# NaBr (rock salt): share of Na replaced by Rb required for a given volume per atom

This search determined the share of Na replaced by Rb at which the volume per atom of NaBr (rock salt) equalled 40.58 Å³ within 0.60 Å³, using PBE+D4 in CP2K 2026.2. The available settings were limited to 0, 25, 50, 75 and 100 %, and no runs were made at other values.

The search began at 0 %, where the calculation gave 26.87 Å³. At the outermost setting, the first run had returned a value below the target. The search continued on the one remaining side with 25 %, which gave 31.95 Å³. A straight line through the last two runs reached the target at about 67 %. The nearest available setting, 75 %, gave 39.37 Å³. Since the previous step had not gone far enough, the next run went on to 100 %. It gave 42.29 Å³. The search ended without a matching setting. Between 75 % and 100 %, which were adjacent, the results bracketed 40.58 Å³ without either lying within the tolerance. The nearest value, 39.37 Å³, belonged to 75 %. A straight line through both results crossed 40.58 Å³ near 85 %.